Finding the strain along [100] under uniaxial stress that gives Ga2AsP (Cmm2) a target volume per atom

This workflow looks for the strain along [100] under uniaxial stress that brings the volume per atom of Ga2AsP (Cmm2) to 20.76 Å³, with a tolerance of 0.02 Å³. The calculations use PET-MAD-S 1.6+D3(BJ) in UPET. Only the settings -3, -2, -1 and 0 % can be computed.

A first run is made at 0 %. It gives 21.13 Å³. Because stretching a crystal usually gives it more volume, and the value so far is too high, the workflow moves to -2 %. This run gives 20.89 Å³. A straight line through the last two runs reaches the target at about -3.1 %. The nearest available setting is -3 %, which gives 20.77 Å³. That is close enough to the target of 20.76 Å³, and the search stops after three runs.